# The biaxial strain in its plane at which MnBi2S4 (single layer) reaches a given film height

To find the biaxial strain in its plane at which MnBi2S4 (single layer) has a film height of 9.63 Å (within 0.01 Å), calculations were run with PBEsol using GPAW. Calculations exist at -1, -0.5, 0, +0.5 and +1 %. Settings in between were not run.

The first run, at 0 %, gives 9.52 Å. That is too low, but one result alone does not tell which way to move. So the next run is at -0.5 %, which gives 9.57 Å. A linear estimate from the last two runs gives about -1.10 %. The next run is therefore at -1 %, the nearest available setting, and the result is 9.63 Å. That lies close enough to the target of 9.63 Å, so no further runs are needed.